Using SIESTA 5.4.2 with PW91, we search for the biaxial strain in the (0001) plane that brings the strain normal to the plane of NbMoN2 (P-6m2) to 0.6 % within 0.1 %. The accessible settings are restricted to -2, -1, +1 and +2 %.

The run at +1 % returns -0.6 %.

The value is too low. Since a crystal that is stretched in a plane usually gets thinner across it, the next setting is -1 %, which gives 0.7 %. This is within tolerance of the target, and no further runs are needed.